Tuning the volume per atom of Zn5SeS4 (R3m) by strain along [1-100] under uniaxial stress

The task is to locate the strain along [1-100] under uniaxial stress at which Zn5SeS4 (R3m) reaches a volume per atom of 20.97 Å³, with a tolerance of 0.01 Å³. Calculations were done with PET-OMat-S in UPET. Only the following settings can be checked: -0.5, 0, +0.5 and +1 %.

Starting at 0 % yields 20.87 Å³. At this stage the value is too low. Given that stretching a crystal usually gives it more volume, +0.5 % is the setting to try. It returns 20.92 Å³.

A straight line through the last two runs reaches the target at about +1.00 %. The nearest available setting is +1 %, which gives 20.96 Å³. Since this is within tolerance, the search ends after three runs.

For reference, the runs are tabulated here in the sequence in which they were carried out.

| strain (%) | volume per atom (Å³) |
|---|---|
| 0 | 20.87 |
| 0.5 | 20.92 |
| 1 | 20.96 |